Effect of strain along [11-20] under uniaxial stress on the band gap of SnSeS (P3m1)

Goal: find the strain along [11-20] under uniaxial stress at which SnSeS (P3m1) has a band gap of 0.68 eV, within 0.01 eV. We use PBE+D3 calculations in VASP 6.6.1. The data set covers 0, +1.2, +2.4 and +3.6 % and no other settings.

Run 1 is at 0 %. The result is 0.85 eV. The first result, from an end setting, was too high. Settings on one side are all that is left. We try +1.2 % next. The result is 0.78 eV. A linear estimate from the last two runs gives about +2.9 %. We run at the nearest setting, +2.4 %, and get 0.68 eV. The target is met within the tolerance. The search ends after three runs.